# Tuning the lattice parameter b of Ti2I3Cl3 (Pm) by share of I replaced by Br

We searched for the share of I replaced by Br that brought the lattice parameter b of Ti2I3Cl3 (Pm) to 5.824 Å, to within 0.008 Å, using PBE+D3(BJ) calculations in GPAW. Only a fixed set of settings was available for the simulations: 0, 33.3, 66.7 and 100 %.

Starting at 100 %, the calculation returned 5.769 Å. An extreme setting opened the search and produced a value below the target. The next step therefore went the only way left, to 33.3 %, where the result was 5.891 Å. A linear estimate from the last two runs put the target near 70 %, so the run was made at 66.7 %, the closest setting available. It gave 5.822 Å. This matched 5.824 Å closely enough, and the search was complete.